### Selecting from crystals that contain tungsten by width of the top valence band

Which of 8 crystals that contain tungsten has a width of the top valence band of 1.4 eV, within 0.1 eV? To answer this, we calculate the width of the top valence band with PBEsol in the unnamed code, one candidate at a time.

The table below gives the known mean atomic mass of each candidate.

| candidate | structure | mean atomic mass (u) |
|---|---|---|
| WS2 | 2H-MoS2 type | 82.65 |
| WO3 | Pbcm | 57.96 |
| WSe2 | P6_3/mmc | 113.93 |
| WS2 | P6_3/mmc | 82.65 |
| WSe2 | 2H-MoS2 type | 113.93 |
| WO3 | Cmcm | 57.96 |
| WO3 | P4/nmm | 57.96 |
| WO3 | P6/mmm | 57.96 |

Among crystals that contain tungsten, earlier results show a general pattern: where the mean atomic mass is higher, the width of the top valence band is mostly larger as well. This helps guide the search.

1. The first candidate is WSe2 (P6_3/mmc), with a width of the top valence band of 1.6 eV.
2. This is too high, so a crystal with a lower mean atomic mass comes next: WS2 (2H-MoS2 type), with 82.65 u. It gives 2.0 eV.
3. With WS2 (2H-MoS2 type), the value moved away from the target rather than towards it. The mean atomic mass alone does not decide the outcome, so the search goes on. As the result exceeds the target, we turned to WO3 (Cmcm), whose mean atomic mass is lower (57.96 u). The calculated value is 1.4 eV.

This crystal therefore meets the target, and the search stops after three runs.